Finding a target ionisation energy among single layers

It is to be determined which of 11 single layers reaches an ionisation energy of 5.31 eV, with a tolerance of 0.09 eV. The calculations are run one candidate at a time in GPAW, with revPBE. The crystal structures had been relaxed with PBEsol before these calculations. From earlier calculations, the following values of band gap are available for the candidates:

| candidate | band gap (eV) |
|---|---|
| HfSnO4 | 2.8 |
| BePO3 | 3.3 |
| ZrSnS4 | 0.4 |
| ZrHfS4 | 1.1 |
| Ga3Te2S | 1.8 |
| PbSO4 | 4.0 |
| BiSbTeSe2 | 1.0 |
| SnSb2Te4 | 0.6 |
| WGeTe3 | 0.1 |
| Sc2SnTe4 | 0.5 |
| HfMoSnS6 | 0.2 |

Among single layers, a larger band gap has mostly been found together with a higher ionisation energy in earlier results. The choice of the next candidate was guided by this.

SnSb2Te4 is calculated first, and its ionisation energy comes out as 4.70 eV. Too low a value is found, so the search moves to a larger band gap. For ZrHfS4, with 1.1 eV, 6.28 eV is obtained. Fitting a straight line to the last two results gives a band gap of about 0.8 eV. So BiSbTeSe2 is next, at 1.0 eV. Its result is 5.28 eV. Since the result lies within the tolerance of the target, the search among the crystals is ended here, after three runs.